Using PBE in Quantum ESPRESSO, we calculate the substitution energy of 11 cadmium-doped crystals one by one until a value of 9.141 eV, within 0.300 eV, is found.

As a starting point, the table below gives the distance to the site's neighbours of each candidate, taken from earlier calculations.

```
candidate   crystal structure                      defect  mean distance to neighbours (Å)
InCuO2               P6_3/mmc  Cd-doped, cell of 32 atoms                            2.314
Ag                   P6_3/mmc  Cd-doped, cell of 36 atoms                            2.952
RuBiO3                    R3c  Cd-doped, cell of 30 atoms                            2.512
InAgSe2                 I-42d  Cd-doped, cell of 32 atoms                            2.665
TaInSi2O8               I-4m2  Cd-doped, cell of 48 atoms                            2.324
MgZn3Hg2S6                 Cm  Cd-doped, cell of 24 atoms                            2.534
AlCuTe2                 I-42d  Cd-doped, cell of 32 atoms                            2.817
Ru3Re                P6_3/mmc  Cd-doped, cell of 24 atoms                            2.772
AlF3                     Cmcm  Cd-doped, cell of 24 atoms                            2.159
GaInP2                   P3m1  Cd-doped, cell of 36 atoms                            2.534
AlGaIn2O6                  R3  Cd-doped, cell of 40 atoms                            2.262
```

Earlier results for cadmium-doped crystals show a tendency for the substitution energy to be lower when the distance to the site's neighbours is larger. This is used to guide the selection.

For Cd-doped Ru3Re, the first candidate, the substitution energy comes out as 2.272 eV. The result lies below the target. Moving to a smaller distance to the site's neighbours, we calculate Cd-doped AlF3 (distance to the site's neighbours 2.159 Å) and find 8.958 eV. This crystal is therefore the one that was sought, and the search ends after two runs.